Using VASP 6.6.1 with PBEsol, we locate the pressure at which TiO2 (I4_1/amd) reaches a lattice parameter a of 3.765 Å to within 0.001 Å. The available settings are limited to 0, 1.5, 3 and 4.5 GPa.

Our starting point is 0 GPa, with a result of 3.773 Å.

The current value is too high. Since pressure usually shortens the lattice parameters, the next run uses 1.5 GPa and gives 3.769 Å.

A linear estimate from the last two runs places the target near 3.0 GPa. We run the closest available setting, 3 GPa, and obtain 3.765 Å.

The result meets the target of 3.765 Å within the tolerance, so the search stops after three runs.